At what pressure does the mean nearest-neighbour distance of Si3C (R3m) reach 1.9934 Å, within 0.0040 Å? Calculations with PBEsol in VASP answer this. The available settings are 0, 5, 10, 15 and 20 GPa. No others can be computed.

Start at 0 GPa. This gives 2.0123 Å. The result is too high, and pressure usually brings the atoms closer together. So 5 GPa is the next setting. It yields 1.9916 Å. That is within the tolerance, so no further run is needed. Total: two runs. By interpolation, the exact target of 1.9934 Å lies at about 4.57 GPa.